For AlSb (R-3m), I look for the pressure at which the density comes to 5.88 g/cm³, within 0.02 g/cm³, using PBEsol in Quantum ESPRESSO. Keep in mind that the setup allows 0, 2, 4 and 6 GPa and nothing else.

The first run, at 2 GPa, gives 5.72 g/cm³. So far the value comes out too low. I choose 6 GPa next because pressure raises the density, and it gives 6.01 g/cm³. A straight line through the last two runs reaches the target at about 4.2 GPa. The nearest setting available is 4 GPa, and it gives 5.87 g/cm³. With 5.87 g/cm³ at 4 GPa, the target is met after three runs.